We want the strain along [001] under uniaxial stress at which Ba2NbVO6 (P4/mmm) has a volume per atom of 13.05 Å³. A deviation of up to 0.01 Å³ is acceptable. The calculations use PBEsol in VASP. Runs are available only at -1.5, -0.75, 0, +0.75 and +1.5 %.

The search starts at -1.5 %, which gives 12.85 Å³. At this point the value is too low. A known fact helps here: stretching a crystal usually gives it more volume. It points the search toward -0.75 %. The value for -0.75 % is 12.91 Å³. Fitting a straight line to the last two runs gives about +1.00 %. So the next run is at +0.75 %. It gives 13.02 Å³. The last two runs define a straight line. That line hits the target at roughly +1.16 %. The run at +1.5 %, the nearest setting, gives 13.07 Å³. Consider the neighbours +0.75 % and +1.5 %. One result lies below 13.05 Å³, the other above. Both lie outside the tolerance. The closer of the two is +1.5 %, at 13.07 Å³. Drawing a straight line between them gives about +1.20 % for the target.